For MoGe (P2_13), the biaxial strain in the (001) plane was varied to bring the density to 9.04 g/cm³, within 0.02 g/cm³. Each run was a PBE calculation in GPAW. For this question, the available settings were -1, 0, +1 and +2 %, and each run used one of these values.

The search began at 0 %, with a result of 8.99 g/cm³.

At this point the value was too low. From physics, stretching a crystal usually lowers its density. Following this, -1 % was run next and gave 9.11 g/cm³.

No setting met the tolerance. Neighbouring settings -1 % and 0 % gave results on either side of 9.04 g/cm³, yet both were too far from it. Of the two, 0 % came closest with 8.99 g/cm³. Interpolating linearly between them gave an estimate of about -0.4 %.